### A crystal with a chosen effective hole mass among crystals of three elements

Aim: find which of 10 crystals of three elements has an effective hole mass of 1.879 mₑ, within 0.070 mₑ. The effective hole mass is calculated with PBEsol in VASP 6.6.1, one candidate at a time. The candidates and their band gap, as known from earlier calculations, are as follows.

| candidate | band gap (eV) |
|---|---|
| Zr3SnO8 (Immm) | 2.52 |
| MgCd2S3 (P3m1) | 1.50 |
| NaTlO (P6_3mc) | 0.85 |
| Ga5SbP4 (I-4m2) | 0.68 |
| ScAlN2 (I4_1/amd) | 0.84 |
| Cu2BrCl (P3m1) | 0.50 |
| MgZn3S4 (Pm) | 2.30 |
| SiGeO4 (I-4m2) | 3.40 |
| Al4Sb3As (Cm) | 0.76 |
| Ge2Bi2Se5 (Cm) | 0.32 |

Among crystals of three elements, a larger band gap mostly goes with a larger effective hole mass, according to earlier results. We use this to choose the next candidate. Start with SiGeO4. The run gives 2.508 mₑ. Above the target. Next candidate: Zr3SnO8, with a smaller band gap of 2.52 eV. Result: 1.855 mₑ. This crystal is the one sought. The search ends.